## Which biaxial strain in the (0001) plane gives Mg2Zn3Cd2O7 (R3m) the wanted volume per atom

I search for the biaxial strain in the (0001) plane at which the volume per atom of Mg2Zn3Cd2O7 (R3m) comes to 13.16 Å³, accepting a deviation of 0.04 Å³. Each run is a PBE calculation in VASP. I can only carry out calculations at -2.4, -1.2, 0, +1.2 and +2.4 % and at no other setting.

The first run, at +2.4 %, gives 13.98 Å³. With the value too high, I use the fact that stretching a crystal usually gives it more volume and pick +1.2 % next. This gives 13.77 Å³. From the last two points, a straight line gives roughly −2.3 %. The closest setting I can use is −2.4 %, and it gives 13.15 Å³. I am now within the tolerance of the target and stop after three runs.